For GeS (R3m), the strain along [0001] under uniaxial stress giving a uniaxial stress of -0.44 GPa within 0.10 GPa is searched for, using PBEsol as implemented in GPAW. The settings considered here are restricted to -2, -1, +1 and +2 %.

A first calculation at +1 % gives 0.48 GPa. It is known that more stretching needs more tensile stress. With the current value too high, the calculation was therefore repeated at -2 %, which yielded -1.04 GPa.

From a straight line through the two most recent results, the target is expected at about -0.8 %. The run is made at -1 %, the nearest available setting, and gives -0.50 GPa. With this value, the target of -0.44 GPa is met within the tolerance, so the search was ended after three runs.